Calculations with LDA, carried out in SIESTA, were used to determine the share of Nb replaced by Ta at which the lattice parameter a of NbP (I4_1md) equals 3.3036 Å within 0.0010 Å. Calculations are available only at the following settings: 0, 25, 50, 75 and 100 %.

The first run, at 50 %, gives 3.2987 Å.

The value is too low, and a single point does not indicate the direction of change. A second run at 75 % gives 3.2931 Å.

From the last two points, a linear estimate puts the target at roughly 28 %. The nearest setting is 25 %, where the result is 3.3040 Å.

The search therefore ends, having required three runs in total.

The runs described above are listed in the table below in the order in which they were carried out.

| share replaced (%) | a (Å) |
|---|---|
| 50 | 3.2987 |
| 75 | 3.2931 |
| 25 | 3.3040 |